This exercise finds the biaxial strain in the (001) plane giving Ba2TiSnO6 (Amm2) a band gap of 2.361 eV, within 0.020 eV. All runs are PBEsol calculations in Quantum ESPRESSO 7.5. Only the settings -1, -0.5, 0, +0.5 and +1 % are available for runs.

A first run at 0 % returns 2.206 eV.

This is too low, and one run does not show which way to go. A second run at -0.5 % gives 2.291 eV.

The linear estimate from the last two runs is about -0.91 %. We use the closest setting, -1 %, and get 2.363 eV.

The deviation from the target of 2.361 eV is within the tolerance, so no further runs are needed.